Among 9 crystals that contain yttrium, you look for a transverse speed of sound of 3.40 km/s, with a tolerance of 0.07 km/s. The calculations run one by one in UPET 0.3.1 with PET-OMat-S.

The table below lists the mean atomic mass of every candidate, which is already known.

```
candidate	structure	mean atomic mass (u)
YPtSn	half-Heusler	134
YScIn2N4	C2	52
YSc3N	Pm-3m	48
YAlIn2N4	Cm	50
YSc6N7	R-3m	33
YB6	Pm-3m	22
Y3In4N7	C2/m	59
Y4InN5	R-3m	54
YScInN3	P-3m1	48
```

Earlier results for crystals that contain yttrium show that a higher mean atomic mass mostly goes with a lower transverse speed of sound. We use this to choose the next candidate.

1. You start with YPtSn, which gives 1.29 km/s.
2. The result lies below the target. You move to a lower mean atomic mass and pick Y4InN5 (54 u), which yields 3.93 km/s.
3. From a linear estimate, the target sits at a mean atomic mass of about 70 u. Y3In4N7, with 59 u, is the nearest candidate left and gives 3.35 km/s.

That matches the target of 3.40 km/s, and the search ends after three runs.